### MgTe (rock salt): finding the thickness of a film with (001) faces that gives the wanted ionisation energy

The question is at which thickness of a film with (001) faces the ionisation energy of MgTe (rock salt) reaches 4.917 eV, within 0.005 eV. I answered it with calculations using PBE+D3 in GPAW. Before these runs, all structures were relaxed with r2SCAN. As for the grid, it covers 9, 11.9, 14.9 and 17.9 Å and nothing in between, since no other settings could be run.

Starting at 11.9 Å, the result is 5.026 eV. That is too high, and one run doesn't show which way to go, so the second run is at 14.9 Å. It gives 4.937 eV. Right direction, not far enough. Going further to 17.9 Å gives 4.919 eV. Close enough: the result is within tolerance, and three runs were needed in total.